This part concerns Na5LiS6 (Amm2). Using WC calculations in SIESTA, I search for the biaxial strain in the (010) plane at which its minimum direct gap is 1.38 eV, give or take 0.01 eV. I have set up calculations at 0, +0.8, +1.6 and +2.4 % only. Settings between these values are not possible.

At 0 % I get 1.53 eV. Since the first value, taken at one end of the available settings, was too high, the remaining candidates all lie on a single side. Next comes +0.8 %, and it gives 1.48 eV. A straight line through the last two runs reaches the target at about +2.40 %. The nearest available setting is +2.4 %, which gives 1.38 eV. This result lies within the tolerance, and I ended the search at this point.